A search was made among 10 crystals that contain zinc for an effective electron mass of 0.098 mₑ, within 0.020 mₑ, with each candidate calculated in turn using r2SCAN in GPAW 26.7.0. For each candidate, the band gap obtained in earlier calculations is listed in the table that follows.

| candidate | band gap (eV) |
|---|---|
| Mg2ZnCdSe4 (Cm) | 2.0 |
| Ti3ZnCdO8 (R3m) | 2.5 |
| ZnBe2Cl6 (C222) | 5.5 |
| Mg3ZnCd2Se3S3 (Cm) | 2.2 |
| Mg3ZnSi2Ge2N8 (P1) | 3.7 |
| ZnSnN2 (Pna2_1) | 0.6 |
| ZnCdSe2 (P-4m2) | 1.3 |
| Zn6Te4SeS (P3) | 1.3 |
| CaZnO2 (R3m) | 2.0 |
| Zn2Al3InO8 (R-3m) | 3.5 |

Among crystals that contain zinc, a larger band gap had been found mostly to go with a larger effective electron mass in earlier results. The search made use of this trend.

The first candidate was Mg3ZnCd2Se3S3, whose effective electron mass came out as 0.195 mₑ.

As the value exceeded the target, the next candidate was ZnCdSe2, whose band gap was smaller at 1.3 eV. The result was 0.109 mₑ.

This result identified the crystal that had been sought, after two runs.